This section looks for the biaxial strain in the (0001) plane that brings the density of CdHgTeSe (P3m1) to 6.66 g/cm³ within 0.01 g/cm³. Each run is a SevenNet-l3i5 calculation in SevenNet. Calculations are limited to this set: -3, -2, -1 and 0 %.

The first setting is 0 %, which gives 6.41 g/cm³. The result so far is too low. Since stretching a crystal usually lowers its density, the next run uses -1 %, which gives 6.49 g/cm³.

The linear estimate from the last two runs is about -3.1 %. At -3 %, the nearest available setting, we get 6.66 g/cm³. That falls within the tolerance, so the search is finished.